We sought the pressure at which BP (zinc blende) had a density of 3.122 g/cm³, within 0.020 g/cm³, and answered the question with PBE in VASP 6.6.1. No settings other than 0, 5, 10 and 20 GPa could be used for the runs.

A first run was made at 0 GPa. It gave 2.954 g/cm³. Because pressure raises the density, and the value up to this point was too low, 10 GPa was taken as the next setting. It yielded 3.122 g/cm³. It fell within the tolerance, so the search stopped at this point.